Solution: choosing the share of O replaced by N that gives VO (rock salt) its wanted mean nearest-neighbour distance

Using PET-MAD-S 1.6 in UPET, runs at several settings of share of O replaced by N are made until the mean nearest-neighbour distance of VO (rock salt) lies within 0.0010 Å of 2.0520 Å. Runs can be done only at 0, 50, 75 and 100 %.

At 0 %, the first run gives 2.0819 Å.

Result of the first run: too high, at an extreme setting. That leaves the settings on one side only. Next: 50 %, which gives 2.0615 Å.

Drawing a straight line through the last two results puts the target at about 73 %, so 75 % is run next and gives 2.0595 Å.

Right direction, too short a step: 100 % is tried next and gives 2.0526 Å.

Since this lies within the tolerance of the target value, no further runs are needed.

For reference, here are all the runs in the sequence in which they were made.

| share replaced (%) | mean nearest-neighbour distance (Å) |
|---|---|
| 0 | 2.0819 |
| 50 | 2.0615 |
| 75 | 2.0595 |
| 100 | 2.0526 |